## Screening crystals with the Heusler structure for a wanted maximum zone-centre phonon frequency without LO shift

Task: find which of 13 crystals with the Heusler structure has a maximum zone-centre phonon frequency without LO shift of 358 cm⁻¹ within 8 cm⁻¹, calculating the maximum zone-centre phonon frequency without LO shift with r2SCAN in the unnamed code for one candidate at a time.

Earlier calculations give the volume per atom of each candidate:

```
candidate	volume per atom (Å³)
TaAl2Ni	14.4
LiCo2Ge	10.6
MnAlNi2	12.0
RuWGe2	14.4
VAlCo2	11.7
NaSrIn2	29.8
AlFeCo2	11.3
PaInRu2	18.4
LaTiPt2	20.5
Ta2CdMo	17.7
AlRu2W	14.1
Ta2ZnMo	16.4
Ta2HgMo	17.8
```

Guide: for crystals with the Heusler structure, earlier results show a lower maximum zone-centre phonon frequency without LO shift mostly where the volume per atom is larger.

Start with MnAlNi2: 323 cm⁻¹. Below the target, so a smaller volume per atom is needed: LiCo2Ge, at 10.6 Å³, gives 506 cm⁻¹. By a straight line through the last two results, the target lies at a volume per atom of about 11.7 Å³, so VAlCo2 (11.7 Å³) is next: 364 cm⁻¹. This crystal is therefore the answer, found after three runs.